## The density of states near the Fermi level of crystals that contain gallium and the search for a given value

The question was which of 10 crystals that contain gallium has a density of states near the Fermi level of 0.277 states/eV per atom, within 0.020 states/eV per atom. The density of states near the Fermi level had to be calculated with SOGGA in VASP 6.6.1 for one candidate at a time. The following table gives the mean nearest-neighbour distance of the candidates, taken from earlier calculations.

```
candidate,mean nearest-neighbour distance (Å)
Hf3GaN2 (Immm),2.2419
Al4GaCo5 (P4/mmm),2.4417
AlGaCo2 (Heusler),2.4455
AlGaNi2 (Heusler),2.4759
Al4GaIr5 (P4/mmm),2.5873
ZrGa2 (Cmcm),2.7282
AlGa2AsN2 (P3m1),2.0075
AlGaRu2 (Heusler),2.5768
Ga2SbAsN2 (P3m1),2.1330
Ga2InAsN2 (P3m1),2.0889
```

In earlier results for crystals that contain gallium, the mean nearest-neighbour distances and densities of states near the Fermi level mostly rise together, a larger mean nearest-neighbour distance going with a higher density of states near the Fermi level. I used this when choosing among the candidates.

1. I began with AlGaRu2, whose density of states near the Fermi level came out as 0.815 states/eV per atom.
2. Since this exceeds the target, I turned to a crystal with a smaller mean nearest-neighbour distance, namely AlGa2AsN2 (2.0075 Å), and obtained 0.177 states/eV per atom.
3. A straight line through the last two results puts the target at a mean nearest-neighbour distance of about 2.0967 Å. Of the candidates left, Ga2InAsN2 comes nearest, at 2.0889 Å, and it gave 0.121 states/eV per atom.
4. The value for Ga2InAsN2 departed from the target rather than approaching it. The mean nearest-neighbour distance therefore cannot be all that matters, but the search continued. To bring the value up, the next crystal needed a larger mean nearest-neighbour distance. I took Hf3GaN2, with 2.2419 Å, and the result was 0.276 states/eV per atom.

At 0.276 states/eV per atom, Hf3GaN2 meets the target of 0.277 states/eV per atom, and no further runs were needed after four runs.